Screening crystals that contain yttrium by Fermi velocity

Search across 8 crystals that contain yttrium. Target Fermi velocity: 7.4 ×10⁵ m/s ± 0.1 ×10⁵ m/s. Each candidate is run with LDA in Elk 10.4.9. The crystal structures used here had been relaxed with r2SCAN. Mean atomic mass is already known for all candidates:

| candidate | structure | mean atomic mass (u) |
|---|---|---|
| YInAu2 | Heusler | 149.4 |
| YB2 | P6/mmm | 36.8 |
| YCdAu2 | Heusler | 148.8 |
| YTe | rock salt | 108.3 |
| YTlAu2 | Heusler | 171.8 |
| YH2 | fluorite | 30.3 |
| YSe | rock salt | 83.9 |
| YS | rock salt | 60.5 |

Earlier results for crystals that contain yttrium show that a higher mean atomic mass mostly comes with a higher Fermi velocity. This guides the choice of candidate. First candidate: YB2. Fermi velocity: 5.9 ×10⁵ m/s. The result is below target, so YTe, with a higher mean atomic mass of 108.3 u, is next. It gives 7.5 ×10⁵ m/s. Target met. This crystal ends the search after two runs.